Our task concerns HfSi2GeSn2N8 (Pm). We look for the biaxial strain in the (001) plane at which its volume per atom is 13.186 Å³, within 0.030 Å³. The calculations use LDA and run in the unnamed plane-wave code. Keep in mind that only a few settings are available. They are -1.6, -0.8, 0, +0.8 and +1.6 %.

The first run is at +0.8 %. It gives 13.459 Å³. The current value is too high. Here the physics helps, since stretching a crystal usually gives it more volume. The next setting is therefore 0 %. It gives 13.328 Å³. A linear estimate from the last two runs points to about -0.87 %. We cannot use that exact value. The closest setting is -0.8 %, and it gives 13.194 Å³. That is what we wanted. The target of 13.186 Å³ is reached within the tolerance, and the search ends after three runs.